Calculations with PBEsol, performed in Quantum ESPRESSO, are used to find the pressure that brings the lattice parameter a of SrY2TiO6 (R32) to 5.737 Å within 0.004 Å. Only the settings 0, 2, 4 and 8 GPa could be sampled in the runs.

The first calculation, at 0 GPa, gives 5.812 Å. The last value was found to be too high. This points to the side of 2 GPa, because pressure usually shortens the lattice parameters, and a value of 5.791 Å was obtained with that setting. Assuming a linear dependence between the last two points, the target would be reached at about 7.1 GPa. At 8 GPa, the nearest setting available, 5.739 Å is obtained. Since the deviation from 5.737 Å is within the tolerance, this setting was accepted and the search was terminated after three runs.